HfGeO4 (Cmmm): biaxial strain in the (010) plane required for a given band gap

Calculations with r2SCAN in GPAW were used to find at which biaxial strain in the (010) plane the band gap of HfGeO4 (Cmmm) came to 2.489 eV, within 0.020 eV. The geometries used here came from an earlier relaxation with PBEsol. Only the settings -2.4, -1.6, -0.8 and 0 % were open to calculation.

The search began at -1.6 %, where the calculation gave 2.450 eV. The result fell short of the target, but one run alone did not indicate the direction. A second run at -2.4 % gave 2.554 eV. The results for the neighbouring settings -2.4 % and -1.6 % lay on either side of 2.489 eV, and both were outside the tolerance. The closest was 2.450 eV, obtained with -1.6 %. Interpolating linearly between the two results gave about -1.90 % for the target.